Using VASP with LDA, runs at several settings were made to find the strain along [001] under uniaxial stress at which the density of states near the Fermi level of TiAg (P4/nmm) is 0.568 states/eV per atom, within 0.006 states/eV per atom. Only the settings -1.5, -0.75, 0, +0.75 and +1.5 % were available for the runs.

Starting at -0.75 %, the calculation returns 0.461 states/eV per atom. As the value so far is too low and one run gives no direction, a second calculation at -1.5 % was carried out, with the result 0.436 states/eV per atom. The last step went in the wrong direction, so the next run was made on the other side at 0 %, which gives 0.493 states/eV per atom. Drawing a straight line through the last two results, the target would be reached at about +1.97 %. The closest setting available is +1.5 %, and it gives 0.566 states/eV per atom. That is within the tolerance, so this run concluded the search.